**Locating the biaxial strain in the (0001) plane at which WMoTe2Se2 (P-6m2) attains a prescribed minimum direct gap**

We ask what biaxial strain in the (0001) plane brings the minimum direct gap of WMoTe2Se2 (P-6m2) to 0.640 eV, allowing a deviation of 0.009 eV. The answer is sought through calculations with rev-vdW-DF2 in Quantum ESPRESSO 7.5. Runs are possible at no settings other than -0.5, 0, +0.5 and +1 %, so the question can be answered only to within the spacing of this set.

At 0 %, the starting point, the result is 0.757 eV. The result exceeds the target. With only one run it is not yet known which way the setting should change, so a second run follows at +0.5 %, and it yields 0.700 eV.

A straight line through the last two runs reaches the target at about +1.03 %. The nearest available setting is +1 %, which gives 0.645 eV. With this value inside the tolerance, the search comes to an end.